The in-plane stress of Pb3TeSe2 (P-3m1) should reach -1.127 GPa, within 0.100 GPa. The biaxial strain in the (0001) plane needed for this is found from PBEsol calculations in VASP 6.6.1. Calculations are available only at the following settings: -1.5, -0.75, +0.75 and +1.5 %.

The run at -0.75 % comes first and gives -0.528 GPa.

It is known that more stretching needs more tensile stress. As the value is too high, the search moves to -1.5 % and obtains -1.075 GPa. With this value inside the tolerance, the search is complete after two runs.